Ti3Bi4O12 (I4/mmm): lattice parameter c against pressure

Exercise: at which pressure does the lattice parameter c of Ti3Bi4O12 (I4/mmm) reach 31.943 Å, within 0.050 Å? We answer this with PBEsol calculations in Quantum ESPRESSO. Consider only 0, 2.5, 5 and 7.5 GPa, since runs at any other setting are not possible here.

The first run, at 0 GPa, gives 32.603 Å. The value so far is too high. Since pressure usually shortens the lattice parameters, the next setting is 2.5 GPa. It gives 32.248 Å. From the last two runs, a linear estimate gives 4.6 GPa. The run at the nearest setting, 5 GPa, yields 31.922 Å. The tolerance is satisfied, and the search is complete.